A screen of crystals of space group Cm by effective electron mass

The target is an effective electron mass of 0.498 mₑ, within 0.020 mₑ. There are 11 crystals of space group Cm to choose from. Candidates are calculated one by one, using vdW-DF-cx in SIESTA 5.4.2. Each candidate's band gap comes from an earlier calculation. The table gathers these values.

```json
[
  {"candidate": "Cd3TeSeS", "band gap (eV)": 0.52},
  {"candidate": "Sc2GeSnO7", "band gap (eV)": 3.08},
  {"candidate": "Cd4TeSe3", "band gap (eV)": 0.47},
  {"candidate": "GaAlP2", "band gap (eV)": 1.59},
  {"candidate": "Mg2ZnCdS4", "band gap (eV)": 2.15},
  {"candidate": "Zn3TeSeS", "band gap (eV)": 1.11},
  {"candidate": "GePbO2", "band gap (eV)": 1.31},
  {"candidate": "In4TeSeS2", "band gap (eV)": 0.46},
  {"candidate": "GaAlSb2", "band gap (eV)": 0.37},
  {"candidate": "GaAlAs2", "band gap (eV)": 0.91},
  {"candidate": "GaAlN2", "band gap (eV)": 2.93}
]
```

Earlier results cover crystals of space group Cm. In them, the effective electron mass is mostly larger where the band gap is larger. This helps decide which candidate to try. The first candidate is In4TeSeS2. Its effective electron mass comes out at 0.102 mₑ. That is too low. So the next crystal should have a larger band gap. The choice is Sc2GeSnO7, with a band gap of 3.08 eV. It gives 0.502 mₑ. This crystal meets the target of 0.498 mₑ. The search is complete.